Tuning the in-plane stress of ZnNi3O4 (R-3m) by biaxial strain in the (0001) plane

The aim here is to find the biaxial strain in the (0001) plane at which ZnNi3O4 (R-3m) has an in-plane stress of -2.75 GPa, to within 0.50 GPa. The runs were done with PBEsol in VASP. Bear in mind that we can only look at -2, -1, +1 and +2 %, since those are the settings for which runs can be done here.

At +2 %, the starting point, the result is 5.16 GPa.

The value so far is too high. Since more stretching needs more tensile stress, the next setting to try is -1 %, which gives -2.63 GPa.

The run at -1 % gives -2.63 GPa, which lies within tolerance of the target, so the search stops after two runs.